This page follows a search among 11 crystals that contain silver for a formation energy of −0.3590 eV/atom, within 0.0200 eV/atom. Each candidate gets its own MS0 calculation in VASP. The following table gives the mean nearest-neighbour distance of the candidates, taken from earlier calculations.

\begin{tabular}{lrr}
\hline
candidate & structure & mean nearest-neighbour distance (Å) \\
\hline
Ag3PS4 & I-42m & 2.2464 \\
InAgHg2Te4 & I-42m & 2.7731 \\
TlAgHg2Te4 & I-42m & 2.7758 \\
Al2AgAsSe2 & I-4m2 & 2.4708 \\
AgBiTe2 & P4/mmm & 3.0662 \\
NaBeAgSnSe4 & I-4 & 2.4174 \\
BeAg2SnSe4 & I-42m & 2.3960 \\
In2AgAsSe2 & I-4m2 & 2.6377 \\
InCd2AgSe4 & I-42m & 2.6290 \\
Sc2AgAsSe2 & I-4m2 & 2.6154 \\
AgBiTe2 & R-3m & 3.0057 \\
\hline
\end{tabular}

Earlier results for crystals that contain silver suggest a rule of thumb. If the mean nearest-neighbour distance is larger, the formation energy is mostly higher as well, and this steers the search. Our first calculation, for Sc2AgAsSe2, yields −1.0209 eV/atom. The value falls short, and AgBiTe2 (P4/mmm) (mean nearest-neighbour distance 3.0662 Å, which is larger) comes next, giving −0.0370 eV/atom. Fitting a straight line to the last two results gives about 2.9187 Å for the mean nearest-neighbour distance. The closest candidate left is AgBiTe2 (R-3m) (3.0057 Å), which yields −0.1343 eV/atom. A straight line through the last two results puts the target at a mean nearest-neighbour distance of about 2.8660 Å. Of the crystals left, TlAgHg2Te4 comes nearest, with 2.7758 Å. It gives −0.2060 eV/atom. The result is too high. Next comes In2AgAsSe2, whose mean nearest-neighbour distance is smaller at 2.6377 Å, and it yields −0.3552 eV/atom. This is the crystal we look for, and no further candidates are needed.